Using PBEsol in VASP, we seek the biaxial strain in the (110) plane for which the minimum direct gap of PbTiO3 (I4/m) comes to 2.21 eV, allowing a tolerance of 0.01 eV. Only the settings -1, 0, +1 and +2 % were available for the calculations, and any answer must be drawn from them.

We begin at +1 %, which yields 2.14 eV.

The value is too low. Because one run cannot indicate the direction, a second one at +2 % is needed, and it gives 2.11 eV.

A linear estimate from the last two runs points to about -1.3 %, so we run at -1 %, the closest available setting, and obtain 2.21 eV.

The result falls within the tolerance, which ends the search after three runs.